Which of 16 crystals of three elements has a band gap of 4.451 eV, within 0.200 eV? We calculate the band gap for one candidate at a time with B3LYP in VASP. All crystal structures had been relaxed with PBE before these calculations. The mean atomic mass is already known for each candidate.

| candidate | structure | mean atomic mass (u) |
|---|---|---|
| KNa3Se2 | P-4m2 | 44.34 |
| Ag2BrCl | Fd-3m | 82.77 |
| YScO3 | P3m1 | 36.37 |
| CeSO | half-Heusler | 62.73 |
| Sc2GeTe4 | Cmme | 96.13 |
| Bi2SeO2 | I4/mmm | 105.79 |
| BiVO4 | I4_1/amd | 53.99 |
| ScInO3 | R3c | 41.55 |
| GaInN2 | P-4m2 | 53.14 |
| Ge4SeS7 | R3m | 49.49 |
| Cs2SnI6 | Fm-3m | 127.33 |
| Cd3Te2S | I-4m2 | 104.08 |
| HfTiO4 | I-4m2 | 48.39 |
| TaPO5 | P4/nmm | 41.70 |
| ZrTi3O8 | P1 | 30.23 |
| YGaO3 | R32 | 41.33 |

Among crystals of three elements, those with a higher mean atomic mass mostly have a smaller band gap, according to earlier results. The search follows this.

1. We start with Ge4SeS7, which gives 1.218 eV.
2. The value is too low. Next comes ZrTi3O8, whose mean atomic mass is lower, at 30.23 u. It gives 4.412 eV.

This crystal fits. No further candidate is needed.